We look for the pressure at which KLaO2 (R-3m) has a volume per atom of 16.28 Å³. A difference of 0.07 Å³ is allowed. The runs use LDA in CP2K. The choice is limited to 0, 2.5, 5 and 7.5 GPa. A run at a setting in between is not possible.

At 0 GPa, the first run gives 17.71 Å³. The last run gives a value that is too high. The next setting follows from the fact that pressure lowers the volume per atom. It is 2.5 GPa, and it gives 17.16 Å³. Fit a straight line to the last two points. It predicts the target at about 6.5 GPa. So we try 7.5 GPa, which gives 16.29 Å³. The value matches 16.28 Å³ within the tolerance, and no further run is needed.